The aim is to find, among 10 crystals that contain zirconium, one with a mean nearest-neighbour distance of 1.8485 Å to within 0.0200 Å. Candidates are calculated one after another using rigid-ion Morse in LAMMPS 22 Jul 2025.

Each candidate's mean atomic mass, known beforehand, is given in the following table.

\begin{tabular}{lrr}
\hline
candidate & structure & mean atomic mass (u) \\
\hline
Zr2TiSiO8 & Cmmm & 32 \\
Ba4MgZr5O15 & Cmmm & 51 \\
Ba3ZrSn2O9 & Cmmm & 59 \\
Sr3Zr2TiO9 & Cmmm & 42 \\
ZrGe3O8 & Pm & 36 \\
ZrTiSi2O8 & Immm & 27 \\
BaZrAl2O6 & P2\_1/m & 38 \\
Zr2GeSnO8 & I-42m & 42 \\
Ca2ZrSnO6 & Fm-3m & 39 \\
Mg2ZrGeO6 & R3 & 31 \\
\hline
\end{tabular}

Previous results show a trend within crystals that contain zirconium: a higher mean atomic mass mostly goes with a larger mean nearest-neighbour distance. The search uses this to choose.

1. First in line is Zr2TiSiO8. Its calculated mean nearest-neighbour distance is 1.8955 Å.
2. Since the result exceeds the target, the next candidate is Mg2ZrGeO6, with a lower mean atomic mass of 31 u. Its result is 1.9458 Å.
3. The result for Mg2ZrGeO6 moved away from the target, against the rule of thumb, so the mean atomic mass is not all that determines the outcome. The search continues. Because the last result is too high, ZrTiSi2O8 is chosen next for its lower mean atomic mass, 27 u. It yields 1.8405 Å.

With this value inside the tolerance, the search is complete after three runs.